To find which of 11 crystals of space group Cm has a minimum direct gap of 1.27 eV within 0.05 eV, candidates are calculated singly with PBEsol in GPAW 26.7.0. The crystal structures were relaxed beforehand with PBE. Known values of the mean atomic mass for all candidates are given below.

```
candidate   mean atomic mass (u)
Si3Sn2C5                   38.17
Si3Ge2C5                   28.96
Zn2Cd3S5                   62.83
Al2GaInS6                  43.09
SiGe2Sn3C6                 50.13
Si3Pb2C5                   55.87
Cd4SeS3                    78.10
Al7InAs3P5                 42.71
Si11Ge                     31.80
YAl2Ga2N5                  35.24
Al3SbAsP                   51.43
```

Earlier data on crystals of space group Cm show that the minimum direct gap is mostly smaller where the mean atomic mass is higher. This holds for crystals of space group Cm and directs the search.

Al3SbAsP comes first and gives a minimum direct gap of 0.80 eV.

Since the value is below the target, Si3Sn2C5 is chosen for its lower mean atomic mass of 38.17 u. Its result is 1.60 eV.

The last two results, joined by a straight line, point to a mean atomic mass of about 43.64 u. Al2GaInS6, at 43.09 u, is the closest left and gives 1.29 eV.

This is the crystal that was looked for, and the search ends.